# Finding the pressure at which TiIr3 (Cu3Au type) reaches a target mean nearest-neighbour distance

To find the pressure that gives TiIr3 (Cu3Au type) a mean nearest-neighbour distance of 2.707 Å (within 0.001 Å), I ran a series of r2SCAN calculations in VASP. Of all the settings one might want, only 0, 2, 4, 6 and 8 GPa can actually be computed.

The first calculation is at 0 GPa and yields 2.728 Å. The value so far is too high. Since pressure usually brings the atoms closer together, the next setting to try is 2 GPa, which gives 2.722 Å. The result moved toward the target but did not reach it. A run further along, at 6 GPa, gives 2.711 Å. Fitting a straight line to the last two runs gives roughly 7.5 GPa. Taking the nearest available setting, 8 GPa, the result is 2.706 Å. This result is close enough to 2.707 Å, and the search ends after four runs.

To keep track, this table collects each run mentioned above in chronological order.

```
pressure (GPa),mean nearest-neighbour distance (Å)
0,2.728
2,2.722
6,2.711
8,2.706
```